# Tuning Cu2WS4 (P-42m) to a target mean nearest-neighbour distance by way of the biaxial strain in the (001) plane

The question is at which biaxial strain in the (001) plane the mean nearest-neighbour distance of Cu2WS4 (P-42m) comes to 2.256 Å, within 0.001 Å. It is settled by PBE+D3(BJ) calculations run in the unnamed code. Runs are possible only at -3, -1.5, 0, +1.5 and +3 %.

At 0 % the result is 2.261 Å.

Stretching a crystal usually moves its atoms apart. With the current value too high, that points to -3 %, which gives 2.253 Å.

A straight line through the last two runs reaches the target at about -1.9 %. The nearest available setting is -1.5 %, which gives 2.256 Å.

The search ends with this run, as the result lies within the tolerance.